The question is simple to state: what strain along [010] under uniaxial stress gives BiSBr (Pnma) a band gap of 2.472 eV, to within 0.008 eV? Calculations with HSE06@PBE in GPAW provide the answer. All structures come from an earlier relaxation with r2SCAN+D3(BJ). The settings at which I am able to carry out runs are 0, +1.2, +2.4 and +3.6 %.

My first run is at +2.4 %. The result is 2.525 eV. That is too high, and a single run does not tell me which way to go, so I make a second run at 0 %. It gives 2.632 eV.

The linear estimate from the last two runs puts the target at about +3.6 %. The nearest setting I can use is +3.6 %, and there I get 2.472 eV. The result is close enough to the target, so I end the search after three runs.